## Mean nearest-neighbour distance of ZrWO5 (Pm) as a function of biaxial strain in the (001) plane

The biaxial strain in the (001) plane is varied until the mean nearest-neighbour distance of ZrWO5 (Pm) equals 1.8946 Å to within 0.0004 Å. Each run is a calculation with r2SCAN in VASP 6.6.1. Calculations are available only at the following settings: -1, 0, +1 and +2 %.

The first run, at +1 %, gives 1.8999 Å. The present value is too high. As stretching a crystal usually moves its atoms apart, the appropriate next setting is 0 %. The calculation at this setting gives 1.8972 Å.

On a linear estimate from the last two runs, the target lies near -1.0 %. The closest setting available is -1 %, and the result there is 1.8946 Å. This is sufficiently close to 1.8946 Å, and the search concludes at this point.